# HfTiSi4 (F222): finding the pressure that gives a wanted mean nearest-neighbour distance

The question is which pressure gives HfTiSi4 (F222) a mean nearest-neighbour distance of 2.5674 Å, within 0.0020 Å. It was answered by calculations with PET-OMat-S in UPET 0.3.1. Calculations are available only at the following settings: 0, 2.5, 5 and 7.5 GPa.

At 0 GPa, the starting point, the result is 2.5902 Å. The value so far is too high. Since pressure usually brings the atoms closer together, the next setting to try is 5 GPa, which gives 2.5663 Å. The search is finished: the result lies within the tolerance, reached in two runs. Interpolation between the runs gives about 4.77 GPa as the setting for exactly 2.5674 Å.